### Choice of biaxial strain in the (11-20) plane for a set mean nearest-neighbour distance of Sr4CdHgGe2 (R-3m)

Which biaxial strain in the (11-20) plane gives Sr4CdHgGe2 (R-3m) a mean nearest-neighbour distance of 3.24 Å? The tolerance is 0.01 Å. Runs with PBEsol in VASP settle this. Runs are available only at the following settings: -3, -2, -1 and 0 %.

A first calculation at -1 % yields 3.30 Å. The value so far is too high. It is known that stretching a crystal usually moves its atoms apart. The next setting is chosen on the side this points to. That setting is -2 %. It gives 3.27 Å. A straight line through the last two runs reaches the target at about -3.0 %. The nearest available setting is -3 %. It gives 3.24 Å. This value counts as a match for the target of 3.24 Å. The search ends here.